We have 10 films with (110) faces and want the one with an electron affinity of 2.88 eV, allowing 0.05 eV. The electron affinity is calculated with PBEsol in Quantum ESPRESSO for one candidate at a time.

The table below lists the band gap for each candidate, taken from earlier calculations.

```
candidate       crystal structure              film  band gap (eV)
Sc2AlGaN4(110)             P4/mmm             4.3 Å          0.459
Sc3InN4(110)               P4/mmm            11.3 Å          0.839
Mg2ZnSnO4(110)               I4mm             4.3 Å          2.073
ScAl2InN4(110)               Imma            10.8 Å          1.477
HfO2(110)                I4_1/amd             7.0 Å          3.431
Pb3SeS2(110)               I4/mmm             6.0 Å          1.352
LaH3(110)                   Fm-3m             7.8 Å          0.904
ZrHfO4(110)                I4_1/a             3.6 Å          3.692
Hg2TeSe(110)               Pmc2_1             7.7 Å          0.591
SiGe(110)             zinc blende  13.8 Å, H-capped          0.830
```

To choose the next candidate, we use a trend seen in earlier results for films with (110) faces: those with a larger band gap mostly have a smaller electron affinity.

First we calculate ZrHfO4(110) and obtain 2.44 eV.

The value is too low, so we choose HfO2(110), which has a smaller band gap of 3.431 eV. The calculation gives 2.48 eV.

The last two results, joined by a straight line, point to a band gap of about 0.821 eV. Among those left, SiGe(110) is closest at 0.830 eV. It gives 3.60 eV.

Too high. Next is Mg2ZnSnO4(110), whose band gap is larger, at 2.073 eV. Its result is 2.76 eV.

That is too low, so the next candidate should have a smaller band gap: ScAl2InN4(110), with 1.477 eV. It gives 2.89 eV.

We are within the tolerance now, so the search stops here with this crystal after five runs.